The question is at which biaxial strain in the (0001) plane the volume per atom of Ti3TaSe8 (P-3m1) equals 21.03 Å³, to within 0.06 Å³. It is answered by PBE+D3(BJ) calculations carried out in VASP 6.6.1. Runs are available only at the following settings: 0, +1.2, +2.4 and +3.6 %.

First run: setting 0 %, result 20.62 Å³. The current result is too low. It is known that stretching a crystal usually gives it more volume. Accordingly, +2.4 % is chosen next. Result: 21.38 Å³. A straight line through the two most recent results crosses the target at approximately +1.3 %. Calculated at +1.2 %: 20.99 Å³. This is within the tolerance, and the search ends.